Task: find the biaxial strain in the (001) plane at which AlBN2 (P-4m2) has a minimum direct gap of 3.18 eV (tolerance 0.01 eV). Calculations are run with PBE+D3(BJ) in VASP. Calculations can be carried out at -1.5, -1, -0.5 and 0 % and at no other settings.

The search begins at 0 %, which gives 3.06 eV. -1 % was chosen next, because the first run, made at one end of the range, had given a value that was too low and left settings on only one side. It gave 3.14 eV.

A straight line through the last two runs reaches the target at about -1.50 %. The nearest available setting, -1.5 %, gives 3.18 eV. This falls within the tolerance, so no further settings were tried.